Goal: a density of 3.26 g/cm³ (within 0.01 g/cm³) for MgSe (wurtzite), reached by changing the biaxial strain in the (0001) plane. Calculations were done with PET-OMat-S+D3(BJ) in UPET. Only the settings -2, -1, 0, +1 and +2 % were available for the runs.

At 0 %, the first calculation gave 3.31 g/cm³. Because stretching a crystal usually lowers its density and the last result was too high, the next setting followed directly: +1 %. Its run gave 3.29 g/cm³.

From a linear estimate through the last two runs, the target lay at about +2.5 %. We ran the nearest available setting, +2 %, and got 3.26 g/cm³. That result met the target of 3.26 g/cm³, and no further runs were made.